### Searching crystals of space group P3m1 for a given volume per atom

Aim: among 13 crystals of space group P3m1, find one with a volume per atom of 12.00 Å³, within 0.40 Å³. Candidates are calculated one by one with rev-vdW-DF2 in VASP 6.6.1.

Each candidate's mean atomic mass is known beforehand. The values are as follows.

```
candidate	mean atomic mass (u)
ReMoSe2S2	84
Ti2Si3Sn2C3	45
Mo4Te7Se	113
Mg2ZnSnO5	35
PtSnPbC	133
Zr2HfVTe8	119
Si7Ge4SnC4	41
Nb2Si3Sn2C3	54
ZrMoTe3Se	108
W2Se3S	106
TiNbTeSe3	84
As4SeS	68
TiSn4Se2S8	62
```

Earlier results for crystals of space group P3m1 show that those with a higher mean atomic mass mostly have a larger volume per atom. This guides the choice here, though the rule is drawn from crystals of space group P3m1 only.

PtSnPbC is calculated first and gives 21.22 Å³. Above the target, so the search moves to a lower mean atomic mass. TiSn4Se2S8, with 62 u, gives 22.89 Å³. This breaks the rule of thumb, as TiSn4Se2S8 lies further from the target. Mean atomic mass is not everything, so the search carries on. Since the value is too high, Mg2ZnSnO5 is chosen for its lower mean atomic mass of 35 u. Its result is 11.94 Å³. This is the crystal in question, and the search ends.